Screening crystals of space group P4/mmm that contain oxygen for a given electronic permittivity

The aim is to find, among 12 crystals of space group P4/mmm that contain oxygen, one with an electronic permittivity of 5.17 to within 0.09. Each candidate is calculated in turn with PBEsol in VASP.

The table lists the minimum direct gap for each candidate, taken from earlier calculations.

```
candidate   minimum direct gap (eV)
KLaZr2O6                      3.177
K3Ta2NbO9                     2.214
HfTiO4                        1.390
SrSn2PbO6                     2.274
Ba2TaGaO6                     1.633
Ba3HfTi2O9                    1.907
CsKNb2O6                      1.451
Sc2BiBrO4                     2.354
BaSr2Ti3O9                    2.065
Na2TaNbO6                     2.002
CsNaNb2O6                     1.482
CsLiNb2O6                     1.489
```

Candidates are chosen using a trend seen in earlier results for crystals of space group P4/mmm that contain oxygen. Those with a larger minimum direct gap mostly show a lower electronic permittivity. The first candidate is CsNaNb2O6, and its electronic permittivity comes out as 6.99. To bring the value down, the next candidate has a larger minimum direct gap. This is Sc2BiBrO4 at 2.354 eV, giving 4.61. A straight line through the last two results puts the target at a minimum direct gap of about 2.149 eV. Of the remaining candidates, K3Ta2NbO9 comes nearest (2.214 eV), and it gives 5.85. From the last two results, a linear estimate points to a minimum direct gap of roughly 2.291 eV. Among those left, SrSn2PbO6 is closest with 2.274 eV. It returns 5.15. That meets the target of 5.17 within the tolerance. The search ends here, after four runs.